**Finding the share of Mn replaced by Hf that gives Mn3As2 (C2/m) a chosen net spin moment per atom**

To find the share of Mn replaced by Hf for which the net spin moment per atom of Mn3As2 (C2/m) is 1.140 μB (within 0.008 μB), I ran a series of PBE calculations in VASP 6.6.1. All calculations used structures that had previously been relaxed with PBEsol. Only 0, 16.7, 66.7 and 83.3 % can be used as settings.

At 66.7 %, the first calculation yields 0.436 μB. The value is too low. Since one run alone does not indicate the direction, I tried 16.7 % next and obtained 1.138 μB. The value is within the tolerance, so the search was complete after two runs.